At which biaxial strain in the (010) plane does the Fermi velocity of MoB (Cmcm) reach 6.038 ×10⁵ m/s, within 0.005 ×10⁵ m/s? I answer this with r2SCAN calculations in VASP. Runs were possible only at -0.5, 0, +0.5 and +1 %, so the answer is limited to these settings.

My first run is at 0 % and yields 6.094 ×10⁵ m/s. As the value is too high and one run leaves the direction open, my second run is at -0.5 %, with 6.135 ×10⁵ m/s.

A linear estimate gives about +0.68 %. The nearest setting to that is +0.5 %, where the result is 6.061 ×10⁵ m/s. A linear estimate from the last two runs puts the target near +0.81 %, so I run at +1 %, the closest available setting. It gives 6.038 ×10⁵ m/s. It meets the target of 6.038 ×10⁵ m/s within the tolerance, so I made no further runs.